## Crystals that contain tin: search for a given minimum direct gap

The question was which of 9 crystals that contain tin has a minimum direct gap of 2.185 eV, within 0.040 eV. We calculated the minimum direct gap for one candidate at a time with HSE06@PBE in GPAW. The crystal structures had been relaxed with PBE+D3(BJ) before these calculations.

We used the known mean atomic mass of the candidates, listed here.

| candidate | mean atomic mass (u) |
|---|---|
| ZrSnSe3S (Cm) | 79.82 |
| GeSnSe2S2 (P2/m) | 68.90 |
| Hf2Sn2SeS7 (P3m1) | 74.82 |
| SnSe2 (P6_3mc) | 92.22 |
| MgSnO2 (Cm) | 43.75 |
| ZnCd2SnO4 (Amm2) | 59.11 |
| HfSnSe4 (P-3m1) | 102.18 |
| HfSn3SeS7 (P3m1) | 69.83 |
| MgSn3O4 (Cm) | 55.55 |

Earlier results for crystals that contain tin showed that those with a higher mean atomic mass mostly have a smaller minimum direct gap. This guided the choice of candidates. A first calculation for ZrSnSe3S gave 1.475 eV. Too low. The next candidate, ZnCd2SnO4, had a lower mean atomic mass of 59.11 u and came out at 2.163 eV. The result was within the tolerance, and the search ended with this crystal.